The target was a band gap of 1.29 eV for Ba2ZrPbO6 (P4/mmm), with a tolerance of 0.01 eV, and the setting to find was the biaxial strain in the (110) plane. All runs used PBEsol in VASP. The crystal structures had been relaxed with PBE before these calculations. The calculations could only be run at -1, -0.5, 0, +0.5 and +1 %.

Starting at 0 %, I got 1.19 eV. Too low, and one point was not enough to know the direction. A second run at +1 % gave 1.07 eV. A straight line through the last two runs reached the target at about -0.83 %. The nearest available setting was -1 %, which gave 1.30 eV. That was within the tolerance of the target, so the search stopped there.

All runs mentioned so far are collected below in the order they were carried out.

```
strain (%)  band gap (eV)
0                    1.19
1                    1.07
-1                   1.30
```